This search looked for a crystal among 11 crystals that contain zinc with a volume per atom of 24.9 Å³, within 0.6 Å³. The volume per atom was computed one candidate at a time, with PBE in the unnamed plane-wave code.

The table below gives the mean atomic mass of every candidate, which was known before the search.

```
candidate              mean atomic mass (u)
ZnSnO3 (R3c)                             46
ZnPt3S5O (Amm2)                          83
ZnCdSn2O6 (R3)                           51
Zn2Cd3O5 (R-3m)                          55
ZrZn2Ge (P4/mmm)                         74
MgZn3Se4 (Pm-3m)                         67
ZnSnF6 (Pm)                              37
Mg3ZnCd8Pd2Pt2 (Fmm2)                   103
ZnPb2Se2S (I-4m2)                       112
TiZnCS (R3m)                             39
Mg2Zn2TeSe3 (P3m1)                       68
```

Earlier results for crystals that contain zinc showed that those with a higher mean atomic mass mostly had a larger volume per atom, and this was used to guide the choice of candidates.

The search began with ZrZn2Ge. Its volume per atom came out as 16.8 Å³. Since the result was below the target, I moved to a higher mean atomic mass and took ZnPb2Se2S (112 u). This gave 32.8 Å³. Since the result was above the target, I moved to a lower mean atomic mass and took ZnPt3S5O (83 u). This gave 18.2 Å³. The last two results, joined by a straight line, pointed to a mean atomic mass of about 96 u. The next candidate was therefore Mg3ZnCd8Pd2Pt2, with 103 u, and it gave 18.6 Å³. After four runs, the search ended without a match. Based on the results so far and the rule that guided the search, the wanted crystal should have had a mean atomic mass between 103 u and 112 u, but none of the untried candidates fell in that range. The closest result was that of Mg3ZnCd8Pd2Pt2, at 18.6 Å³.